The task is to pick out, from 12 crystals of space group P3m1 that contain carbon, a crystal whose volume per atom is 14.465 Å³ within 0.600 Å³. Each candidate is calculated in turn with rVV10, using the unnamed plane-wave code. The table below gives the known mean atomic mass of each candidate.

\begin{tabular}{lr}
\hline
candidate & mean atomic mass (u) \\
\hline
Si3Sn2Pb2C3 & 77.2 \\
HfSi2C3 & 45.1 \\
Si2Te5SeC & 87.2 \\
GePb4C3 & 117.2 \\
Si3Ge2PbC2 & 57.6 \\
ZrSi2C3 & 30.6 \\
SiSn3C2 & 68.0 \\
Si7GeC8 & 22.8 \\
SiGe3C2 & 45.0 \\
Ge2Te5SeC & 97.1 \\
Si2Ge2PbC & 70.1 \\
TiSi2C3 & 23.3 \\
\hline
\end{tabular}

The choice was guided by earlier results for crystals of space group P3m1 that contain carbon, where those with a higher mean atomic mass mostly had a larger volume per atom.

The first candidate was TiSi2C3, with a volume per atom of 10.905 Å³.

That is too low, so the next candidate has a higher mean atomic mass: SiGe3C2, with 45.0 u. It gave 16.089 Å³.

The value is too high, so the next choice was ZrSi2C3, whose mean atomic mass is lower at 30.6 u. It came out at 11.788 Å³.

The short version is that the search found nothing. Its guiding rule and the values we have so far point to a mean atomic mass between 30.6 u and 45.0 u for the crystal we are after. Among the candidates still untried, none has a value in that interval. Of everything we computed, SiGe3C2 was nearest, at 16.089 Å³.